Target: a minimum direct gap of 4.16 eV, within 0.10 eV, among 15 crystals of space group P3m1. Candidates are calculated one at a time with G0W0@PBE in ABINIT 10.8.3. Before these calculations, all structures had been relaxed with PBE. The table lists the mean atomic mass of each candidate, known beforehand.

| candidate | mean atomic mass (u) |
|---|---|
| ScGaInN3 | 45.3 |
| SiGe | 50.4 |
| Zn3Te2Se | 88.4 |
| MgZnCdO3 | 41.7 |
| Zn3Se2S | 64.4 |
| Sc2CS | 33.5 |
| Al2BSb2As | 63.9 |
| Zn2TeSe | 84.3 |
| ZnBeO2 | 26.6 |
| Ga3As2P | 65.0 |
| AlGa2P3 | 43.2 |
| Mg2SeS | 39.9 |
| AlGa2AsP2 | 50.5 |
| LiAlO2 | 16.5 |
| Al3Sb2As | 66.6 |

Earlier results for crystals of space group P3m1 show that those with a higher mean atomic mass mostly have a smaller minimum direct gap. This guides the choice of candidates.

The search begins with ScGaInN3, which gives 1.36 eV. Below target. ZnBeO2, whose mean atomic mass is lower at 26.6 u, gives 3.96 eV. That is too low. Next comes a crystal with a lower mean atomic mass: LiAlO2, at 16.5 u. It gives 4.17 eV. This meets the target. Result: LiAlO2, 4.17 eV, after three runs.